Finding the biaxial strain in the (010) plane that gives LaLuO3 (Pnma) a set density

Using PBEsol in VASP 6.6.1, we searched for the biaxial strain in the (010) plane giving a density of 8.27 g/cm³ for LaLuO3 (Pnma), to within 0.01 g/cm³. The available runs covered -0.8, 0, +0.8 and +1.6 % and no other settings.

Starting at 0 %, we obtained 8.34 g/cm³. The value was too high. Since stretching a crystal usually lowers its density, the next run used +1.6 %, which gave 8.21 g/cm³.

A linear estimate from the last two runs put the target near +0.86 %, so we ran at +0.8 %, the closest setting available. It gave 8.27 g/cm³. This met the target of 8.27 g/cm³ within the tolerance after three runs in total.

The runs are listed below in the order in which they were done.

| strain (%) | density (g/cm³) |
|---|---|
| 0 | 8.34 |
| 1.6 | 8.21 |
| 0.8 | 8.27 |